### ZnS (wurtzite): mean nearest-neighbour distance against share of S replaced by Se

The mean nearest-neighbour distance of ZnS (wurtzite) should come to 2.41 Å, within 0.01 Å. Runs with r2SCAN in the unnamed code search for the share of S replaced by Se that gives it. Settings are limited to 0, 16.7, 50, 83.3 and 100 %.

A first run at 50 % yields 2.36 Å.

That is too low, and one run does not show which way to go, so a second run follows at 83.3 %: 2.40 Å. The result is within tolerance, which ends the search after two runs.